## Selecting from sheets that contain antimony a crystal with a wanted ionisation energy

Which of these 12 sheets that contain antimony reaches an ionisation energy of 5.363 eV, within 0.030 eV? Candidates are calculated singly with rev-vdW-DF2 in VASP 6.6.1.

Start from mean nearest-neighbour distance, known for each candidate from earlier calculations.

| candidate | form | mean nearest-neighbour distance (Å) |
|---|---|---|
| BiSb3Te2Se4 | 2 layers | 2.87 |
| In2SbCl | single layer | 2.90 |
| GeSb2Te4 | single layer | 2.98 |
| Sb6Te7Se2 | single layer | 2.94 |
| Ge2Bi3SbTe8 | single layer | 3.01 |
| Ge2Sb2Se5 | 2 layers | 2.81 |
| BiSbSe3 | single layer | 2.87 |
| GeSb2Te3Se | single layer | 2.93 |
| BiSb3Se6 | single layer | 2.83 |
| Sb2S2O | 2 layers | 2.31 |
| Sb4Te5Se | 2 layers | 3.02 |
| CoSbS3 | 2 layers | 2.32 |

Earlier results for sheets that contain antimony show mean nearest-neighbour distance and ionisation energy mostly moving in opposite directions: a larger mean nearest-neighbour distance, a lower ionisation energy. The next candidate is chosen accordingly. We start with Sb2S2O: 5.414 eV. Since the value is too high, CoSbS3 follows, its mean nearest-neighbour distance being larger at 2.32 Å. It yields 5.379 eV. This crystal meets the tolerance and ends the search.